**Finding the strain along [010] under uniaxial stress at which Pb3TeSe2 (Immm) reaches a set minimum direct gap**

This search looks for the strain along [010] under uniaxial stress that gives Pb3TeSe2 (Immm) a minimum direct gap of 0.22 eV, within 0.01 eV. All runs use LDA in GPAW 26.7.0. Before these calculations, the geometries were relaxed with PBE. The available settings are -2.4, -1.6, -0.8 and 0 %. No others can be run.

Starting point: 0 %. Result: 0.30 eV.

Run one was at an extreme setting. The value was above the target. Only one direction is left to search. −0.8 % was tried next. Result: 0.27 eV.

Drawing a straight line through the two latest runs points to about −2.13 %. So the next run is at −2.4 %, which gives 0.17 eV.

The last two points on a straight line give about −1.60 % for the target. The run goes to −1.6 %, the nearest option, and gives 0.22 eV.

This lies within the tolerance. The search ends.